# Searching crystals that contain gallium for a target minimum direct gap

The question here is which of 10 crystals that contain gallium has a minimum direct gap of 3.4 eV, to within 0.1 eV. We calculate the minimum direct gap for one candidate at a time with r2SCAN in VASP.

Earlier calculations give the following mean nearest-neighbour distances for the candidates.

```
candidate          mean nearest-neighbour distance (Å)
ScGaIn2N4 (P3m1)                                 2.065
GaInAsP (Pmm2)                                   2.457
GaAlN2 (Pm)                                      1.902
Al3Ga2InSb6 (Pm)                                 2.675
Sc4GaIn2N7 (I4mm)                                2.191
AlGa2As3 (P6_3mc)                                2.453
GaIn2AsP2 (Cc)                                   2.447
Ga3AlAs4 (Cm)                                    2.452
Al5GaAs2P4 (Cm)                                  2.382
AlGaB2N4 (Amm2)                                  1.696
```

The choice is guided by earlier results for crystals that contain gallium, in which candidates with a larger mean nearest-neighbour distance mostly have a smaller minimum direct gap.

We start with Al5GaAs2P4, which gives 1.9 eV. The value falls short of the target, which points to a smaller mean nearest-neighbour distance. The next candidate is GaAlN2, with 1.902 Å, giving 3.4 eV. The result meets the target of 3.4 eV, so this is the crystal we wanted.